This brief searches 12 crystals that contain selenium for a Debye temperature of 281.5 K within 6.0 K. Candidates are calculated one by one with PET-OMat-S in UPET.

The table sets out the volume per atom of every candidate, as known from earlier calculations.

| candidate | structure | volume per atom (Å³) |
|---|---|---|
| Ge4SnSe3S2 | R-3m | 22.6 |
| MgHgSe2 | P3m1 | 28.8 |
| Ba2CuWSe6 | I4/m | 26.6 |
| Pb3SeS2 | P-3m1 | 28.0 |
| SrSnSe2 | R-3m | 30.0 |
| ZnCdHgSe3 | C222_1 | 28.0 |
| FeRuTe2Se2 | P2/m | 20.1 |
| ZnCuAgSnSe4 | C2 | 25.5 |
| Hg3Te2Se | Imm2 | 34.8 |
| Ga4Ag2As2Se3S | C2 | 24.6 |
| Cd3CoSe4 | Amm2 | 27.6 |
| NaAgBi2P4Se12 | P1 | 28.2 |

Among crystals that contain selenium, a larger volume per atom has mostly gone with a lower Debye temperature in earlier results. The choice follows this.

First comes MgHgSe2. Its Debye temperature is 179.9 K. Too low, so the search moves to a smaller volume per atom and takes Ge4SnSe3S2, with 22.6 Å³. The result is 284.2 K. The result is close enough to the target, and the search among crystals stops here.